We search 12 crystals that contain boron for a density of 6.441 g/cm³, within 0.400 g/cm³, calculating one candidate after another with PET-OMAD-S as implemented in UPET. We already know the mean atomic mass of each candidate, collected in the table below.

\begin{tabular}{lr}
\hline
candidate & mean atomic mass (u) \\
\hline
AlB2SbP2 (P3m1) & 38.7 \\
Ga3B2SbAs4 (R3m) & 65.2 \\
Re3B (Cmcm) & 142.4 \\
In2BBi2P (I-4m2) & 114.9 \\
V5SiB2 (I4/mcm) & 38.1 \\
ScZr3B2C4 (Amm2) & 38.8 \\
InBP2 (P3m1) & 46.9 \\
GaAg2BSe3S (P1) & 70.7 \\
Sc3B2N5 (C2/m) & 22.7 \\
InB3Sb4 (Pmm2) & 79.3 \\
WB2 (P6/mmm) & 68.5 \\
HfTaB4 (Pmmm) & 67.1 \\
\hline
\end{tabular}

Looking at earlier results for crystals that contain boron, a higher mean atomic mass usually comes with a higher density. The search makes use of this.

Our first calculation, for ScZr3B2C4, yields 5.561 g/cm³. The value falls short, so we move to InBP2, with a higher mean atomic mass of 46.9 u, and obtain 4.423 g/cm³. Here the trend fails: InBP2 lands further from the target, so factors other than the mean atomic mass must play a part. The search goes on. With the result below the target, we try Ga3B2SbAs4, whose mean atomic mass of 65.2 u is higher. Its result is 5.465 g/cm³. The last two results, joined by a straight line, suggest a mean atomic mass of about 82.3 u. The closest remaining match is InB3Sb4, with 79.3 u, giving 6.245 g/cm³. This crystal fits the target of 6.441 g/cm³, which ends the search.